Among 13 crystals that contain niobium, a crystal with a Debye temperature of 546 K, within 10 K, is sought. Calculations with PET-OMat-S in UPET are carried out for one candidate after another. For each candidate, the mean nearest-neighbour distance had already been calculated. These values are collected in the table below.

```
candidate	mean nearest-neighbour distance (Å)
Nb3AlNiMo3 (Pmm2)	2.579
Zr2NbCN2 (I4mm)	2.248
Nb2Co3Ru3 (P-4m2)	2.651
Hf2NbCN2 (P3m1)	2.233
NbVO4 (P-42_1m)	1.993
Nb6C5N (P-31m)	2.244
TaNb4C5 (C2/m)	2.230
Nb2MnGe (Ama2)	2.552
TiTaNb2N4 (P4mm)	2.189
TaNbW2 (C2/m)	2.780
TaNb3As2N2 (Pmm2)	2.407
Ta3NbNi8 (P3m1)	2.499
TaNb3N4 (C2/c)	2.214
```

In the earlier results for crystals that contain niobium, the Debye temperature was mostly lower for crystals whose mean nearest-neighbour distance is larger. This trend guided the order in which candidates were examined. First, NbVO4 is calculated, giving a Debye temperature of 585 K. With the result too high, TiTaNb2N4 is taken next, as its mean nearest-neighbour distance of 2.189 Å is larger. It gives 542 K. The target of 546 K is matched within the tolerance by this crystal, and the search was closed after two runs.